To locate the pressure that brings the minimum direct gap of Al3GaB2N6 (P3m1) to 3.853 eV (tolerance 0.020 eV), we carried out a series of PBEsol calculations with VASP. Calculations are available only at the following settings: 0, 4, 8 and 12 GPa.

An initial calculation at 0 GPa yields 3.539 eV. A value below the target at the limiting setting restricted the search to the settings on the opposite side. Accordingly, 8 GPa was chosen for the second run, and it gave 3.752 eV. Drawing a straight line through the two most recent runs gives an estimate of about 11.8 GPa. The nearest setting available is 12 GPa, which yields 3.846 eV. This lies within the tolerance of the target value, and the search therefore stops here.